This search goes through 8 crystals of the NiAs type to find one with a lattice parameter c of 8.247 Å within 0.020 Å. Candidates are calculated one by one using EAM in LAMMPS. Each candidate comes with a known mean atomic mass, listed below.

```
candidate,mean atomic mass (u)
CoNi,58.81
AgPt,151.48
CoAg,83.40
CoPd,82.68
FePd,81.13
CoCu,61.24
NiPd,82.56
CoPt,127.01
```

For crystals of the NiAs type, earlier results suggest that the mean atomic mass and the lattice parameter c rise together: a higher mean atomic mass mostly means a larger lattice parameter c. The choice of candidate follows this rule. Our first candidate, FePd, gives a lattice parameter c of 8.672 Å. To bring the result down, we choose CoNi, whose mean atomic mass of 58.81 u is lower. Its result is 8.142 Å. From a straight line through the last two results, the target should sit at a mean atomic mass of about 63.23 u. CoCu, with 61.24 u, is the nearest remaining candidate and gives 8.261 Å. This is the crystal we were looking for, so the search stops here.